Matching a target formation energy among crystals that contain platinum

Which of 12 crystals that contain platinum has a formation energy of -0.393 eV/atom, within 0.010 eV/atom? The formation energy is calculated for one candidate at a time with PBE+D3(BJ) in GPAW. The mean atomic mass of each candidate is already known:

```
candidate	mean atomic mass (u)
Pt2Se3S (P2/m)	110
Pt2TeSe2S (Pm)	118
PtW3S8 (P-6m2)	84
PdPtTe2Se2 (Pm)	119
PtTe2 (CdI2 type)	150
PtTe (R-3m)	161
PtSn2Te6 (P-3m1)	133
NbPtTe2Se2 (P2/m)	117
ZrPtS4 (P3m1)	69
VPt3Te8 (P2/m)	138
PtSnTe2SeS (P3m1)	113
PtSnS4 (P-3m1)	74
```

Earlier results for crystals that contain platinum show that a higher mean atomic mass mostly goes with a higher formation energy. This guides the choice among the candidates. ZrPtS4 goes first and gives -1.057 eV/atom. The value is too low. So the next pick is PtTe2, whose mean atomic mass is higher, at 150 u. It gives -0.401 eV/atom. This crystal matches the target. The search ends after two runs.